## Crystals that contain yttrium: screening by band gap

Target: a band gap of 4.86 eV (within 0.20 eV) among 14 crystals that contain yttrium. Candidates are calculated one at a time with TPSS using VASP 6.6.1. All crystal structures are those relaxed with r2SCAN before the present runs.

Candidates listed with their known mean atomic mass:

```
candidate   structure  mean atomic mass (u)
LaYIn2O6       P4/mmm                  55.3
Y3ScO6            R-3                  40.8
Y2CdP2Br2         R3m                  73.1
YTaO4            P2/c                  55.6
Na3Y3Se2S4        P-1                  51.8
YGaO3            C2/m                  41.3
YAgSi           P-62m                  75.0
YAg              Cmcm                  98.4
Y2InCu         P4/mmm                  89.0
NaYSeS             Cm                  55.7
Y2HgP2Br2         R3m                  85.7
YCu         CsCl type                  76.2
Y3ScO6         Cmc2_1                  40.8
LuYZrTa          Pmm2                 134.0
```

The candidates are crystals that contain yttrium. Earlier results for crystals that contain yttrium indicate that a higher mean atomic mass mostly comes with a smaller band gap, and this guides which candidate is tried.

A first calculation for Y2CdP2Br2 yields 0.51 eV.

Below target, so a lower mean atomic mass is needed. Y3ScO6 (R-3), at 40.8 u, gives 4.76 eV.

This crystal is the one that was looked for. No further candidates are checked.